At which biaxial strain in the (001) plane does the density of SiGe (Pmm2) reach 3.79 g/cm³, within 0.01 g/cm³? This is answered with PET-MAD-S 1.6 calculations in UPET. Runs are available only at -1.5, 0, +1.5 and +3 %.

Run 1 at 0 % yields 3.91 g/cm³. The value is too high. Since stretching a crystal usually lowers its density, the next setting is +1.5 %, which gives 3.84 g/cm³. A straight line through the last two runs reaches the target at about +2.6 %. The nearest available setting, +3 %, gives 3.78 g/cm³. This meets the target of 3.79 g/cm³ within tolerance, so no further runs are needed.